PBEsol calculations in ABINIT are used to find the pressure that gives Sc2SeO2 (I4/mmm) a band gap of 1.241 eV. A result within 0.004 eV counts as a match. No setting other than 0, 3, 6 and 9 GPa is open for a run.

The first run, at 0 GPa, gives 1.156 eV. The first run sat at the edge of the available settings. It came out too low. Settings on only one side are left to try. The run with 6 GPa gives 1.216 eV.

A linear estimate from the last two runs puts the target near 8.5 GPa. The run is made at 9 GPa, the closest available setting. The result is 1.243 eV. This is within the tolerance of the target. The search ends.

The table below lists every run in chronological order.

```json
[
  {"pressure (GPa)": 0, "band gap (eV)": 1.156},
  {"pressure (GPa)": 6, "band gap (eV)": 1.216},
  {"pressure (GPa)": 9, "band gap (eV)": 1.243}
]
```